I want to find the biaxial strain in the (001) plane at which In4BP5 (Cm) has a mean nearest-neighbour distance of 2.349 Å, within 0.001 Å. For this I use GFN1-xTB in tblite. The runs I have available cover -2, -1, 0, +1 and +2 % and nothing in between.

At 0 % I obtain 2.357 Å.
So far the result is too high, and I know that stretching a crystal usually moves its atoms apart. That points me to -2 %. It gives 2.341 Å.
From a straight line through the two latest points I estimate about -1.0 %. So I run at -1 %, the nearest setting available, and find 2.349 Å.
This is close enough to the target of 2.349 Å, and the search ends after three runs.